Which strain along [010] under uniaxial stress brings the uniaxial stress of NaTa3O8 (Pmmn) to a set value

The task is to find the strain along [010] under uniaxial stress at which the uniaxial stress of NaTa3O8 (Pmmn) reaches 1.79 GPa, within 0.30 GPa. We answer it with PBEsol calculations in VASP 6.6.1. Here the available settings are -2.4, -1.2, +1.2 and +2.4 %, and results exist for no others.

The first run, at +2.4 %, gives 2.62 GPa. As the value we have is too high, we use the fact that more stretching needs more tensile stress to decide where to go next. This points to −1.2 %, for which the calculation gives −1.40 GPa. Taking the last two runs as points on a straight line puts the target at roughly +1.7 %. Running at +1.2 %, as near to that as the settings allow, gives 1.33 GPa. Although 1.79 GPa falls between the results for the neighbouring settings +1.2 % and +2.4 %, neither of them comes within the tolerance, so the search ends without a match. Of the two, +1.2 % comes closest with 1.33 GPa, and interpolating linearly between them puts the target near +1.6 %.